Which pressure gives Ti2NiMo3 (Cm) a lattice parameter c of 8.429 Å? A deviation of up to 0.004 Å is accepted. The lattice parameter c is calculated with PBE in CP2K. The choice of setting is limited to 0, 1.5, 3 and 6 GPa.

The first run, at 6 GPa, gives 8.394 Å.

The value so far is too low. Since pressure usually shortens the lattice parameters, the next setting is 1.5 GPa. It gives 8.445 Å.

A straight line through the last two results points to 2.9 GPa. The nearest setting we can use is 3 GPa. It gives 8.428 Å.

That is within the tolerance, so no further run is needed. Total: three runs.